Goal: find the biaxial strain in the (001) plane at which the density of TiInNi2 (Heusler) reaches 8.40 g/cm³, within 0.01 g/cm³. Calculations with PBEsol in Quantum ESPRESSO 7.5. Runs are possible only at -0.75, 0, +0.75 and +1.5 %.

The first calculation, at 0 %, returns 8.44 g/cm³. As stretching a crystal usually lowers its density, a value that is too high calls for a step toward +1.5 %. That run gives 8.36 g/cm³.

A straight line through the last two runs reaches the target near +0.75 %. Nearest available setting +0.75 % gives 8.40 g/cm³. That meets the target of 8.40 g/cm³ within tolerance. Search closed after three runs.